I want the biaxial strain in the (0001) plane at which Zn2SeS (P3m1) has a mean nearest-neighbour distance of 2.350 Å, to within 0.001 Å. The runs are PBEsol calculations in VASP 6.6.1. Runs are possible at -1.5, -1, -0.5 and 0 % only, so I have to work with those points.

Run 1, at 0 %, gives 2.352 Å. The last result is too high, and stretching a crystal usually moves its atoms apart. I therefore chose -0.5 % as the next setting. Result: 2.347 Å. Neither -0.5 % nor 0 % gets within the tolerance of the target, although 2.350 Å lies between their results and no setting lies between them. I record 0 % as closest, at 2.352 Å. By linear interpolation, 2.350 Å would be reached at about -0.20 %.